**The pressure that gives Hf4Nb (P-3m1) a chosen change in volume per atom**

This search looks for the pressure that brings the change in volume per atom of Hf4Nb (P-3m1) to -1.5 %. A deviation of up to 0.1 % is accepted. All runs use LDA in GPAW 26.7.0. Calculations could be carried out at 0.5, 1, 1.5 and 2 GPa and at no other settings.

A first calculation at 1 GPa returns -0.8 %. The value is too high. A single run cannot show the trend, so we also run at 0.5 GPa. That gives -0.4 %. A straight line through the last two runs reaches the target at about 1.88 GPa. The nearest available setting is 2 GPa. It gives -1.5 %. The result is within the tolerance. No further runs are needed.

The table below lists all runs described above, in the order in which they were made.

```
pressure (GPa)  change in volume (%)
1                               -0.8
0.5                             -0.4
2                               -1.5
```